Using UPET with PET-MAD-S 1.6, we search for the biaxial strain in the (001) plane at which the mean nearest-neighbour distance of ZrTi2VC4 (C2/m) comes to 2.1379 Å within 0.0020 Å. The calculations are limited to a fixed set of settings, namely -3.6, -2.4, -1.2 and 0 %.

A first calculation at 0 % yields 2.1483 Å. It is well established that stretching a crystal usually moves its atoms apart. With the current value too high, the sensible next choice is -1.2 %, and it yields 2.1369 Å. This meets the tolerance, and the search ends here, having taken two runs in total. Interpolated between the runs, the exact target of 2.1379 Å falls at approximately -1.09 %.